### On the pressure required for a chosen band gap in Ba2ZrSnO6 (Fm-3m)

The aim is to find the pressure that brings the band gap of Ba2ZrSnO6 (Fm-3m) to 5.633 eV with a tolerance of 0.010 eV. Calculations are carried out at the mTASK level in VASP. The calculations employ structures relaxed in advance with r2SCAN. Runs are available exclusively at 0, 1.5, 3 and 4.5 GPa, and no intermediate settings were examined.

The search begins at 0 GPa, where the value is 5.571 eV.

Because the first run, performed at the limiting setting, fell short of the target, the search is confined to one side, and 1.5 GPa is evaluated next, yielding 5.630 eV. Agreement with 5.633 eV is thus achieved within the tolerance, concluding the search after two runs.